### Search among crystals that contain lead for a target band gap

Which of 12 crystals that contain lead has a band gap of 0.56 eV, within 0.10 eV? To answer this, I calculated the band gap of one candidate after another with r2SCAN in VASP 6.6.1. From earlier calculations, I have the following values of formation energy for the candidates.

| candidate | formation energy (eV/atom) |
|---|---|
| Zn2GePb2O8 (C2/m) | -1.2647 |
| PtPb3TeSe3 (P4/mmm) | -0.2853 |
| Hg2Pb3Se5 (C2/m) | -0.4275 |
| Pb4Se3S (Pmmm) | -0.6748 |
| TlPbBr3 (I4/mcm) | -1.1101 |
| HfPbO3 (I4/mcm) | -2.8486 |
| ZnWPb2O6 (Fm-3m) | -1.7946 |
| Pb2TeO5 (C2/m) | -1.1801 |
| Pd3Pb (Cu3Au type) | -0.3156 |
| Rh3Pb2Te2 (R-3m) | -0.2423 |
| CsPb4As3 (P4/mmm) | -0.1542 |
| Nb3Pb (Cu3Au type) | 0.1040 |

I picked the next candidate using a trend seen in earlier results for crystals that contain lead, where those with a higher formation energy mostly have a smaller band gap. The first candidate is Nb3Pb, whose band gap comes out as 0.00 eV. To raise the result, I turned to PtPb3TeSe3, which has a lower formation energy of -0.2853 eV/atom. Its result is 0.00 eV. Since the result falls short of the target, the next candidate has a lower formation energy. I took Hg2Pb3Se5 (-0.4275 eV/atom) and obtained 0.20 eV. The value is below the target. Moving to a lower formation energy, I calculated Pb4Se3S, whose formation energy is -0.6748 eV/atom, and found 0.60 eV. That is within the tolerance of the target, and I stopped the search at this crystal.